Looking among 13 crystals of four elements for an effective electron mass of 1.6 mₑ within 0.1 mₑ. Effective electron mass is calculated for one candidate at a time, with PBEsol in VASP 6.6.1. From earlier calculations, the candidates have the following band gaps.

```
candidate   structure  band gap (eV)
YAlB2N4           R3m            1.5
CuSeCN            R3m            1.8
Li2CdSnS4      Pmn2_1            1.9
Mg2SiGeP4         I-4            1.3
AlGa4InP6          R3            1.2
Al2Ga4P3N3       C222            0.9
TiCdH2O4           Pm            2.4
Mg6P3Br2Cl        R32            0.9
Ba2HfTiO6        Amm2            2.7
KInBrCl          P4mm            2.4
LiTa2CuO6         R32            0.9
KInP2O7            C2            4.0
Zr2AlAgO6        Pmm2            1.6
```

Among crystals of four elements, a larger band gap has mostly gone with a larger effective electron mass in earlier results. The choice follows this.

Run 1 is Mg6P3Br2Cl, with effective electron mass at 0.2 mₑ. That is too low, so the next candidate has a larger band gap: Ba2HfTiO6, with 2.7 eV. It gives 2.4 mₑ. Linear estimate from the last two results: band gap about 2.0 eV. Closest remaining is Li2CdSnS4, at 1.9 eV, giving 0.3 mₑ. The value lies below the target, and a candidate with a larger band gap is taken: TiCdH2O4 (2.4 eV), which gives 1.6 mₑ. This is the crystal sought, found after four runs.